## Screening of crystals that contain zinc for a wanted elastic constant C13

To identify which of 9 crystals that contain zinc reaches an elastic constant C13 of 44 GPa, within 1 GPa, the candidates are calculated in turn with rVV10 in the unnamed plane-wave code.

The table below lists the mean nearest-neighbour distance of the candidates as known from earlier calculations.

| candidate | structure | mean nearest-neighbour distance (Å) |
|---|---|---|
| ZnSiSe3 | R-3 | 2.4382 |
| ZnPbTeSe | R3m | 2.7386 |
| ZnCN2 | R-3m | 1.4775 |
| ZnI2 | P4_2/nmc | 2.6638 |
| ZnGe2SnO5 | P3m1 | 2.0532 |
| ZnSnO2 | P4mm | 2.0912 |
| ZnAl2SiAs4 | I-42m | 2.4374 |
| ZnCl2 | R-3m | 2.4974 |
| HfZnGe2O5 | P3m1 | 2.0463 |

Earlier results for crystals that contain zinc indicate that a larger mean nearest-neighbour distance mostly comes with a lower elastic constant C13, and the candidates are chosen with this in mind.

The search starts with ZnCl2, giving 11 GPa. As the value is too low, HfZnGe2O5 is calculated next, its mean nearest-neighbour distance being smaller at 2.0463 Å. The result is 19 GPa. The result falls short of the target, and a candidate with a smaller mean nearest-neighbour distance is therefore chosen, namely ZnCN2 (1.4775 Å). It yields 75 GPa. The search was stopped after three runs. A mean nearest-neighbour distance between 1.4775 Å and 2.0463 Å is indicated for the wanted crystal, but none of the remaining candidates lies in that interval. The nearest value, 19 GPa, was found for HfZnGe2O5.